### Finding the right share of Y replaced by Sc for a target maximum zone-centre vibration frequency in YPtBi (half-Heusler)

Using PET-OMat-S in UPET, I looked for the share of Y replaced by Sc at which the maximum zone-centre vibration frequency of YPtBi (half-Heusler) equals 197.41 cm⁻¹ to within 2.00 cm⁻¹. I could only run the calculations at 0, 25, 50, 75 and 100 %, so the answer has to come from those settings.

At 50 %, the result is 205.76 cm⁻¹.

Since the value is too high and one run cannot show the direction, I added a run at 25 %. It gives 197.55 cm⁻¹.

That is close enough to the target of 197.41 cm⁻¹, so the search ends after two runs.